Runs with PBEsol in VASP were used to locate the biaxial strain in its plane at which the band gap of WTe2 (single layer) equals 1.030 eV to within 0.010 eV. Only -0.8, 0, +0.8 and +1.6 % are available as settings for the runs.

Starting at 0 %, the result is 1.204 eV. The result lies above the target, so a second point is needed to find the direction. At +1.6 % the value is 1.027 eV. That meets the target within the tolerance, and the search ends there. Between the calculated points, 1.030 eV would be hit at about +1.573 %.